**Exercise: matching a density of states near the Fermi level within a set of crystals that contain copper**

We are given 8 crystals that contain copper and need one with a density of states near the Fermi level of 0.43 states/eV per atom, to within 0.01 states/eV per atom. Candidates are calculated one by one using revPBE in FLEUR. All geometries come from an earlier relaxation with r2SCAN. We start from the mean atomic mass, which is known for all candidates:

```
candidate  structure  mean atomic mass (u)
SrCu2Sb2       P-3m1                    92
InCuPd2        P-6m2                    98
InCuSn2        P-6m2                   104
InCuAu2        P-6m2                   143
Cu3Pd3Sn2       R-3m                    93
InCuAg2        P-6m2                    99
AlCuIr          C2/m                    94
Cu3Se2       P-42_1m                    70
```

Here we rely on earlier results for crystals that contain copper, in which a higher mean atomic mass mostly goes together with a lower density of states near the Fermi level.

The first candidate is Cu3Se2, whose density of states near the Fermi level comes out as 0.84 states/eV per atom. To bring the value down, InCuSn2 is calculated (mean atomic mass 104 u, higher): 0.42 states/eV per atom. Here we have found the crystal in question, and no further run is needed.